Which of 10 crystals of space group I4/m has a density of 6.211 g/cm³, within 0.200 g/cm³? Candidates are run in turn with PET-OMat-S in UPET.

The table below gives the mean atomic mass of every candidate, known in advance.

| candidate | mean atomic mass (u) |
|---|---|
| La2AlRuO6 | 50 |
| Ba2WPbO6 | 76 |
| Ca2TaBiO6 | 57 |
| Cu4Pd | 72 |
| Co4W | 84 |
| Sr2MnTeO6 | 45 |
| Sr2NiWO6 | 51 |
| Ca2VSbO6 | 35 |
| Sr2MgWO6 | 48 |
| Nb4C5 | 48 |

Among crystals of space group I4/m, a higher mean atomic mass has mostly gone with a higher density in earlier results, and the search uses this to choose the next candidate.

Ca2VSbO6 is calculated first and gives 4.743 g/cm³.

Too low. Moving to a higher mean atomic mass, Sr2MnTeO6 (45 u) is calculated and yields 5.582 g/cm³.

Linear estimate from the last two points: mean atomic mass about 52 u. The closest remaining candidate is Sr2NiWO6, at 51 u, which yields 6.671 g/cm³.

The result is too high. Sr2MgWO6, with a lower mean atomic mass (48 u), follows and gives 6.176 g/cm³.

That matches the target of 6.211 g/cm³, so this crystal is the one sought. The search is complete after four runs.